# The pressure at which Sr2TiRuO6 (P4/mmm) reaches a chosen volume per atom

The question is which pressure gives Sr2TiRuO6 (P4/mmm) a volume per atom of 12.01 Å³, to within 0.02 Å³, and it is answered by PET-OMat-S calculations in UPET 0.3.1. Here the available settings are 0, 1.5, 3 and 4.5 GPa, and results exist for no others.

Starting at 1.5 GPa, the result is 12.22 Å³. We know that pressure lowers the volume per atom. With the value so far too high, this tells us to continue with 4.5 GPa, and that run yields 12.01 Å³. Since this lies within the tolerance of the target value, we stop here, having made two runs in total.